# Finding a suitable formation energy among crystals of space group I4mm

We have 13 crystals of space group I4mm and want one whose formation energy is -0.22 eV/atom, give or take 0.05 eV/atom. The formation energy is calculated with UPET at the PET-OMAD-S level, one crystal at a time. We can make use of the mean atomic mass, which is known for every candidate and given in this table.

| candidate | mean atomic mass (u) |
|---|---|
| AlCu2Ag2 | 74.0 |
| SrMg2ZnIn | 63.3 |
| YScAlN3 | 33.8 |
| LaRhGe3 | 91.9 |
| La2Sc2SiSn | 85.8 |
| CuAgSn | 96.7 |
| YScGaN3 | 40.9 |
| Mg4PbSe2S3 | 55.9 |
| Na4Ag4TeSe2S | 70.1 |
| HfTaNbC3 | 81.4 |
| ZrW3Si7Ge | 76.0 |
| LaGa3Pt | 108.6 |
| YScInN3 | 48.5 |

Among crystals of space group I4mm, a higher mean atomic mass has mostly gone with a higher formation energy in earlier results, and this helps us decide what to try next.

We begin with AlCu2Ag2, which gives a formation energy of -0.05 eV/atom. Too high. Following the rule of thumb, we move to a lower mean atomic mass and try SrMg2ZnIn (63.3 u), which gives -0.23 eV/atom. This is close enough, so this crystal is our answer after two runs.